## Searching arsenic-doped crystals that contain oxygen for a given substitution energy

Which of 9 arsenic-doped crystals that contain oxygen has a substitution energy of 1.2 eV, within 0.3 eV? The substitution energy is calculated for one candidate at a time with PBE in VASP.

The following table gives the change in volume per atom of the candidates. The values come from earlier calculations.

| candidate | crystal structure | defect | change in volume (%) |
|---|---|---|---|
| Y2O3 | P-3m1 | As-doped, +1% biaxial strain in the (0001) plane, cell of 30 atoms | 3.59 |
| Sb2O5 | C2/c | As-doped, cell of 28 atoms | -0.14 |
| Li8S3O | Pm-3m | As-doped, cell of 48 atoms | 4.96 |
| Li5CuSO2 | P4/mmm | As-doped, cell of 36 atoms | 1.58 |
| LaClO | P4/nmm | As-doped, cell of 24 atoms | 7.25 |
| MgO | rock salt | As-doped, cell of 54 atoms | 4.92 |
| SiGe3O8 | Cmmm | As-doped, cell of 24 atoms | 35.77 |
| Cu2H2SO | Pm | As-doped, +0.8% biaxial strain in the (001) plane, cell of 24 atoms | 1.23 |
| ZnCdO2 | R3m | As-doped, cell of 28 atoms | 4.01 |

The choice is guided by a trend seen in earlier results for arsenic-doped crystals that contain oxygen. In these, the substitution energy is mostly higher where the change in volume per atom is larger.

We begin with As-doped Li8S3O, which gives 4.2 eV. The result exceeds the target. We therefore turn to As-doped Sb2O5, whose change in volume per atom of -0.14 % is smaller. Its value is 1.2 eV. The tolerance is satisfied. The search ends with this crystal.